Finding the biaxial strain in its plane at which WMoS4 (single layer) reaches a target band gap

I looked for the biaxial strain in its plane that brings the band gap of WMoS4 (single layer) to 1.609 eV, within 0.010 eV, using PBE in GPAW and trying one setting after another. Runs are possible only at -1, -0.5, 0, +0.5 and +1 %, so that is the set of settings to choose from.

At 0 %, the first calculation came out at 1.702 eV.

This was above the target, but with only one run I could not tell which direction to take, so I tried +0.5 % next and got 1.605 eV.

Since this lies within the tolerance, the search was complete after two runs.